## Tuning the mean nearest-neighbour distance of Cr2Cu2AsP (P4mm) by shear strain between [110] and [001]

At which shear strain between [110] and [001] does Cr2Cu2AsP (P4mm) reach a mean nearest-neighbour distance of 2.3735 Å, within 0.0008 Å? We answer this with PBEsol calculations in GPAW. Runs can only be done at 0, +1.8, +3.6 and +5.4 %.

The first run, at 0 %, gives 2.3789 Å. Starting from an extreme setting left just one direction open once the first value proved too high. Next in line is +1.8 %, which yields 2.3750 Å. The step went the right way but not far enough, so we go on to +3.6 %. It gives 2.3709 Å. Closest to 2.3735 Å is +1.8 %, with 2.3750 Å, but it still lies outside the tolerance, as does its neighbour in the pair +1.8 % and +3.6 %. The target lies between their results. Drawing a straight line between them, it would be met at about +2.5 %.

For reference, all runs appear in the following table in order of execution.

| strain (%) | mean nearest-neighbour distance (Å) |
|---|---|
| 0 | 2.3789 |
| 1.8 | 2.3750 |
| 3.6 | 2.3709 |